# Screening crystals that contain aluminium for a target shear modulus

The goal is a shear modulus of 47 GPa, within 2 GPa, among 14 crystals that contain aluminium. The candidates are calculated one by one with MACE-MPA-0 in MACE. The table below collects the formation energy for every candidate, taken from earlier calculations.

```
candidate       structure  formation energy (eV/atom)
Lu2MgAl           Heusler                     −0.2436
AlPtRu               Cmcm                     −0.4834
Zr2AlSi2             Immm                     −0.7525
TaAlCo2            P4/mmm                     −0.4020
Ti2AlCu            I4/mmm                     −0.2410
TaAl2Cu             I-4m2                     −0.1506
AlGaCu2O4           P-3m1                     −1.8271
Al4InSbAs4           Imm2                     −0.3497
Al4As3P                Pc                     −0.5201
Al4As2PN              R3m                     −0.4987
TaNb3Al4O16          Immm                     −2.9092
Al2In4B2Sb3As5       Amm2                     −0.0048
Sc3AlO              Pm-3m                     −1.5228
Al2Co              I4/mmm                     −0.4153
```

Earlier results for crystals that contain aluminium show that those with a higher formation energy mostly have a lower shear modulus, and this guides which candidate to try next.

The search begins with TaNb3Al4O16, at 103 GPa. The target lies below this value. The next crystal should have a higher formation energy, and Zr2AlSi2, at −0.7525 eV/atom, is chosen. Its result is 85 GPa. That is too high, so a crystal with a higher formation energy is next: TaAl2Cu, whose formation energy is −0.1506 eV/atom. It gives 46 GPa. This crystal meets the tolerance, and the search closes after three runs.